Calculations with PW91 in SIESTA determine the strain along [0001] under uniaxial stress that brings the transverse strain of SiC (wurtzite) to −0.11 % within 0.02 %. Of all settings, only -3, -1.5, +1.5 and +3 % can be used for runs.

At −3 %: 0.27 %. −1.5 % comes next, because the value is too high and a crystal that is stretched in one direction usually shrinks across it. It yields 0.13 %. A straight line through the last two runs reaches the target at about +1.1 %. The nearest available setting, +1.5 %, gives −0.10 %. The search is complete after three runs, as this result lies within tolerance.